Determining the biaxial strain in the (001) plane that yields a target in-plane stress in Si3SnO8 (P2/m)

The aim is to determine the biaxial strain in the (001) plane at which the in-plane stress of Si3SnO8 (P2/m) reaches 3.435 GPa to within 0.700 GPa. The question is addressed through calculations with PBEsol in VASP 6.6.1. Runs were possible at -1.6, -0.8, +0.8 and +1.6 % only, and the discussion below is confined to these settings.

A first run is made at -1.6 %, yielding -6.896 GPa.

At -0.8 %, the calculation gives -3.417 GPa. This setting was selected because the preceding value was too low and because more stretching needs more tensile stress.

From the last two runs, a linear estimate gives about +0.78 %. Of the available settings, +0.8 % lies closest, and it yields 3.373 GPa.

This lies within the tolerance, and the search therefore ends after three runs.